For GaSe (P6_3/mmc), the question was at which biaxial strain in the (0001) plane its minimum direct gap would equal 1.382 eV, within 0.030 eV. It was answered with PBE+D3(BJ) calculations run in GPAW. Runs were possible only at -2.25, -1.5, -0.75 and 0 %.

At -1.5 %, the first result was 1.202 eV. The result lay below the target, and a second point was needed to find the direction. At 0 % the value was 0.846 eV. The straight line through the two latest points met the target at about -2.26 %. At -2.25 %, the nearest available setting, the result was 1.384 eV. This met the target within the tolerance. In all, three runs were made.